We look for a crystal among 12 films that contain zirconium whose density of states near the Fermi level is 0.336 states/eV per atom, to within 0.030 states/eV per atom. Candidates are calculated one by one with PBEsol in SIESTA. Earlier calculations give the mean nearest-neighbour distance for every candidate, as shown in the following table.

```
candidate,crystal structure,film,mean nearest-neighbour distance (Å)
ZrTiSi2(100),Pmn2_1,7.4 Å,2.497
ZrTiSiGe(100),P2_1/m,9.7 Å,2.569
ZrTiN2(11-20),P-6m2,9.2 Å,2.089
ZrPt(001),–,"8 Å, Pt at the surface",2.682
ZrTiNi2(010),–,"10 Å, Ti at the surface",2.493
Zr2AlPt(001),–,"8 Å, Al at the surface",2.737
ZrHf3(10-10),–,"11 Å, Zr at the surface",3.090
Zr2Pd(100),I4/mmm,6.6 Å,2.742
Zr2HfNi3(010),–,"15 Å, Hf at the surface",2.604
ZrNi(010),–,"15 Å, Zr at the surface",2.608
ZrN(001),rock salt,11.4 Å,2.237
Zr2TiNi3(010),–,"15 Å, Ti at the surface",2.553
```

The choice is guided by what earlier results show for films that contain zirconium: where the mean nearest-neighbour distance is larger, the density of states near the Fermi level is mostly higher as well.

First we calculate ZrPt(001), which gives 0.792 states/eV per atom. The result lies above the target, so the search moves to a smaller mean nearest-neighbour distance. ZrN(001), at 2.237 Å, gives 0.334 states/eV per atom. This crystal meets the target of 0.336 states/eV per atom, and the search stops after two runs.